Adjusting strain along [0001] under uniaxial stress to reach a target transverse strain in LiCrO2 (R-3m)

At which strain along [0001] under uniaxial stress does LiCrO2 (R-3m) have a transverse strain of -0.190 %, to within 0.020 %? Calculations with r2SCAN in VASP are used to answer this. The available settings are -1.6, -0.8, +0.8 and +1.6 %, and runs at settings in between are not possible.

At -1.6 %, the first result is 0.221 %. So far the result is too high. It is known that a crystal that is stretched in one direction usually shrinks across it. Following this, the search moves to -0.8 % and obtains 0.111 %.

A straight line through the last two runs reaches the target at about +1.39 %. The nearest available setting is +1.6 %, which gives -0.201 %. This lies within the tolerance, so the search ends here.

Below, the runs described in this report are given in the order in which they were performed.

\begin{tabular}{lr}
\hline
strain (\%) & transverse strain (\%) \\
\hline
-1.6 & 0.221 \\
-0.8 & 0.111 \\
1.6 & -0.201 \\
\hline
\end{tabular}